Finding the right strain along [1-100] under uniaxial stress for a target mean nearest-neighbour distance of Sb2Te3 (R-3m)

We want to find the strain along [1-100] under uniaxial stress at which Sb2Te3 (R-3m) has a mean nearest-neighbour distance of 3.0782 Å, to within 0.0004 Å. The calculations use optB88-vdW in VASP. Calculations can be done at -1.6, -0.8, 0, +0.8 and +1.6 % and at no other settings.

The first run, at 0 %, gives 3.0772 Å. So far the result is too low. We know that stretching a crystal usually moves its atoms apart. That points us to +1.6 %, and this run gives 3.0795 Å. From a linear estimate, the target should lie near +0.70 %. The closest setting available is +0.8 %, giving 3.0784 Å. This lands close enough to 3.0782 Å, and we stop.

Putting it all together, the runs appear below in the sequence they were carried out.

```json
[
  {"strain (%)": 0, "mean nearest-neighbour distance (Å)": 3.0772},
  {"strain (%)": 1.6, "mean nearest-neighbour distance (Å)": 3.0795},
  {"strain (%)": 0.8, "mean nearest-neighbour distance (Å)": 3.0784}
]
```